Which pressure gives SrTiN2 (P4/nmm) the wanted mean nearest-neighbour distance

This search looks for the pressure that gives SrTiN2 (P4/nmm) a mean nearest-neighbour distance of 2.08 Å, within 0.01 Å. Each run is a calculation with MACE-MPA-0+D3(BJ) in MACE. The calculations could be run only at 0, 5, 10, 15 and 20 GPa.

The search begins at 15 GPa, which gives 2.02 Å. So far the value is too low. Physics tells us that pressure usually brings the atoms closer together. That points the search toward 10 GPa. The run there gives 2.03 Å. That was the right direction, just too short a step. So we push on to 0 GPa. The result is 2.08 Å. This result is close enough to the target of 2.08 Å. The search is over after three runs.